# Finding a crystal with a set ionisation energy among films with (110) faces

The aim is to find, among 12 films with (110) faces, a crystal with an ionisation energy of 7.483 eV, to within 0.100 eV. Each candidate is calculated in turn with HSE06 in VASP.

The table below lists the band gap of every candidate, taken from earlier calculations.

```
candidate      crystal structure    film  band gap (eV)
La2SeNF(110)                C2/m  11.4 Å           2.98
TaNO(110)                 P2_1/c  10.5 Å           2.92
Mn2As2O7(110)               C2/m  15.7 Å           3.10
HC2N3(110)                Cmc2_1  11.6 Å           4.49
GeSn4Te5(110)                 I4  13.9 Å           1.18
TlCl(110)              rock salt  11.2 Å           3.01
HgZnTe2(110)               I-42d  13.4 Å           1.60
GaAlSb2(110)               I-42d  17.4 Å           1.18
HfO2(110)                 P2_1/c  10.8 Å           5.28
Mg2V2O7(110)                C2/m  15.1 Å           4.41
ScTaO4(110)                 P2/c  11.0 Å           4.88
Sr2MgSb2(110)             Cmc2_1   9.2 Å           1.22
```

Within films with (110) faces, earlier results link a larger band gap to a higher ionisation energy in most cases. I let this steer the search.

First, TaNO(110): 5.994 eV. Too low. I pick HC2N3(110), with a larger band gap of 4.49 eV, and get 7.462 eV. This crystal fits the requirement. Search complete.